# Searching crystals of space group R-3m that contain tellurium for a wanted bulk modulus

The question was which of these 10 crystals of space group R-3m that contain tellurium has a bulk modulus of 29.14 GPa, give or take 0.90 GPa. I ran the candidates one by one with PBEsol in VASP. Here is the formation energy of each candidate from earlier calculations.

| candidate | formation energy (eV/atom) |
|---|---|
| CsYTe2 | -1.400 |
| Bi4Te2Se | -0.208 |
| Pb2TeS | -0.444 |
| Ge3SnTe4 | -0.134 |
| KLaTe2 | -1.447 |
| LiYTe2 | -1.311 |
| KYTe2 | -1.394 |
| CdPb3Te4 | -0.342 |
| InBiTe2 | -0.235 |
| KScTe2 | -1.245 |

Earlier results for crystals of space group R-3m that contain tellurium show that those with a higher formation energy mostly have a higher bulk modulus. I used that to pick the next candidate. The first candidate was Ge3SnTe4. Its bulk modulus came out at 53.47 GPa. The result was above the target. So I went to a lower formation energy and chose CsYTe2 (-1.400 eV/atom). That gave 29.61 GPa. That matches 29.14 GPa within the tolerance. This is the one. It took two runs.